### Workflow record: lattice parameter a of PtSeS (single layer) controlled by share of S replaced by Te

The question was which share of S replaced by Te gave PtSeS (single layer) a lattice parameter a of 3.621 Å, within 0.010 Å. It was answered with calculations using PBEsol in VASP. The workflow allowed runs at 0, 33.3, 66.7 and 100 % and at no other settings.

The first run, at 33.3 %, gave 3.681 Å. Being too high, the first result alone did not indicate which way to move. A second run at 100 % gave 3.840 Å. The last two runs, joined by a straight line, pointed to about 8 %. At 0 %, the closest available setting, the result was 3.614 Å. This was within the tolerance of the target, and the search ended after three runs.